The task in this exercise is to find the biaxial strain in the (100) plane that brings the band gap of W2SeS3 (Cm) to 0.842 eV, to within 0.010 eV, using r2SCAN as implemented in VASP. Structural relaxation was not part of these runs: it had been done before with PBE+D3(BJ). Calculations are available only at the following settings: -2, -1, 0, +1 and +2 %.

Starting at 0 %, the calculation yields 0.986 eV. This is too high. With one point we cannot tell which way to go, so a second run is made at -2 %. It gives 1.052 eV. The last step took us away from the target. At +1 %, on the other side, the result is 0.949 eV. Continuing in the same direction to +2 % gives 0.836 eV. Since this result is within the tolerance of the target, no further run is needed. Between the runs, an interpolation puts exactly 0.842 eV at roughly +1.95 %.